# Search for a target lattice parameter a among crystals with the zinc-blende structure that contain tellurium

Among 10 crystals with the zinc-blende structure that contain tellurium, we searched for one with a lattice parameter a of 7.078 Å to within 0.040 Å. Each candidate was calculated in turn with LDA as implemented in VASP. For all candidates, the mean atomic mass is known in advance, as listed below.

```
candidate  mean atomic mass (u)
HgTe                        164
BiTe                        168
NbTe                        110
BeTe                         68
BaTe                        132
LaTe                        133
MgTe                         76
SnTe                        123
PbTe                        167
CdTe                        120
```

Earlier results for crystals with the zinc-blende structure that contain tellurium show that those with a higher mean atomic mass mostly have a larger lattice parameter a. This trend guides the choice of candidates.

CdTe was calculated first and gave a lattice parameter a of 6.421 Å.

With the result below the target, we turned to HgTe, whose mean atomic mass of 164 u is higher. It yielded 6.448 Å.

The value was too low. The next candidate, BiTe, has a higher mean atomic mass of 168 u, and it gave 7.055 Å.

It is therefore the crystal that was looked for. The search required three runs.